Which biaxial strain in the (001) plane brings the volume per atom of YIr2 (cubic Laves) to a set value?

At which biaxial strain in the (001) plane does the volume per atom of YIr2 (cubic Laves) reach 18.10 Å³, within 0.01 Å³? You answer this with MACE-MPA-0 calculations in MACE 0.3.16. For this task, you pick your runs from -1.5, -1, -0.5 and 0 % and from nothing else.

A first calculation at 0 % gives 18.18 Å³.

So far the result is too high. We know that stretching a crystal usually gives it more volume. This tells us which side to search, and the next run uses −0.5 %, which gives 18.10 Å³.

With this result the search is complete.